Searching among crystals of space group I-4 for a prescribed transverse speed of sound

Which of 9 crystals of space group I-4 attains a transverse speed of sound of 1.851 km/s, within a tolerance of 0.090 km/s? Candidates are calculated in turn, at the PET-OMAD-S level in UPET 0.3.1. The table below lists the mean nearest-neighbour distance of each candidate, taken from calculations carried out previously.

```
candidate    mean nearest-neighbour distance (Å)
MgAl2GeN4                                 1.9089
Zr2SiGeO8                                 1.7887
GaAgSiSe4                                 2.3567
ZnAlGaSe4                                 2.4160
ZnCdBi4S8                                 2.5218
CdCuAgGeTe4                               2.6139
SiGeO4                                    1.6496
AlGaAg2Te4                                2.6632
BaW2PbO8                                  1.9383
```

Earlier results for crystals of space group I-4 show that those with a larger mean nearest-neighbour distance mostly have a lower transverse speed of sound, and this guides the choice of candidate. The calculation for Zr2SiGeO8, the first candidate, yields 4.044 km/s. The next candidate, ZnCdBi4S8, has a larger mean nearest-neighbour distance, namely 2.5218 Å, since the last result was too high. Its value is 1.824 km/s. This crystal therefore meets the requirement, and the search is complete.